This example shows how to search for the share of Mo replaced by Mn that brings the lattice parameter c of TaMo (Cmmm) to 4.484 Å, within 0.003 Å. Each run is a PBE calculation in VASP 6.6.1. We are limited to a fixed set of settings here, namely 0, 6.25, 12.5 and 25 %, so no other values can be chosen.

We begin at 12.5 %, which gives 4.447 Å. Since the result is too low and one point tells us nothing about the direction, we add a run at 25 %. This gives 4.422 Å. That was the wrong direction, so the next run is at 6.25 %, on the opposite side. The result is 4.465 Å. That step was in the right direction but fell short, so we continue to 0 %, which gives 4.482 Å. This lies within the tolerance, so the search is finished after four runs.